I want to find the share of Au replaced by Ag at which RbAuC2N2 (R-3) has a formation energy of -0.1530 eV/atom, within 0.0040 eV/atom. For this I use PBE in VASP 6.6.1. I can only run the calculation at 0, 33.3, 66.7 and 100 %, so I will restrict the search to these settings.

The first run, at 33.3 %, gives -0.1266 eV/atom. The value is too high. With only one run I cannot yet tell in which direction to move, so I make a second run at 66.7 %, which gives -0.0976 eV/atom. If the value changed linearly, the target would be reached at about 3 %. The closest available setting is 0 %. It gives -0.1552 eV/atom. That is within the tolerance, so I stop here.

The next table gathers the runs described so far, listed in the order I ran them.

| share replaced (%) | formation energy (eV/atom) |
|---|---|
| 33.3 | -0.1266 |
| 66.7 | -0.0976 |
| 0 | -0.1552 |